**A search among crystals that contain platinum for a specified Debye temperature**

Among 10 crystals that contain platinum, a crystal with a Debye temperature of 428.06 K, within 8.00 K, is sought. The candidates are calculated individually with PET-OMat-S in UPET 0.3.1.

Each candidate is listed below together with its known mean atomic mass.

| candidate | structure | mean atomic mass (u) |
|---|---|---|
| VPtSi | half-Heusler | 91 |
| Co3Ni3Pt | R3m | 78 |
| Co2PtRh | Cmmm | 104 |
| Co5Ni4Pt | P3m1 | 72 |
| MnFe2CoPt2 | P4/mmm | 103 |
| Al4NiPtRu2 | R-3m | 70 |
| Zr2NiPt | Amm2 | 109 |
| SrCaLiPt | Cm | 82 |
| FeCo6Pt | Cmcm | 76 |
| Al4CoPtRu2 | P4/mmm | 71 |

For crystals that contain platinum, previous results indicate that the Debye temperature is mostly lower where the mean atomic mass is higher. The choice of candidates is guided accordingly.

The first result, for Zr2NiPt, is 264.71 K.

The result is too low, so a crystal with a lower mean atomic mass is taken next: Co3Ni3Pt, with a mean atomic mass of 78 u. It gives 431.11 K.

This candidate satisfies the target within the tolerance, which completes the search after two runs.